The uniaxial stress of BP (P6_3/mmc) should come to −2.984 GPa, within 0.400 GPa. I searched for the strain along [1-100] under uniaxial stress that does this, using LDA in GPAW. Keep in mind that the settings are limited to -1, -0.5, +0.5 and +1 %.

The starting point was +1 %, which gave 3.891 GPa. We are too high at this point. It is known that more stretching needs more tensile stress. That points to −0.5 %, which gives −1.980 GPa. The value moved the right way but didn't get there. So I pushed on to −1 %, which gave −3.986 GPa. Between −1 % and −0.5 % there is no other setting. The target of −2.984 GPa is between their results, yet neither is within the tolerance. So I stop here. The closest is −1 %, at −3.986 GPa. Interpolating gives about −0.75 %.